### Finding the biaxial strain in the (0001) plane that gives YScAlN3 (P3m1) its target mean nearest-neighbour distance

At which biaxial strain in the (0001) plane does the mean nearest-neighbour distance of YScAlN3 (P3m1) hit 2.2485 Å, within 0.0010 Å? We find out by running PBE calculations in Quantum ESPRESSO 7.5. The choice is restricted to the settings we can actually run, which are 0, +0.5, +1 and +1.5 %.

We start at 0 % and get 2.2297 Å. So far the result is too low. We know that stretching a crystal usually moves its atoms apart, so that points to +0.5 % as the next setting. It gives 2.2362 Å. The straight line through the two most recent runs hits the target around +1.45 %. At +1.5 %, the nearest available setting, we get 2.2491 Å. Good enough: it is inside the tolerance band around 2.2485 Å, so no further runs are needed.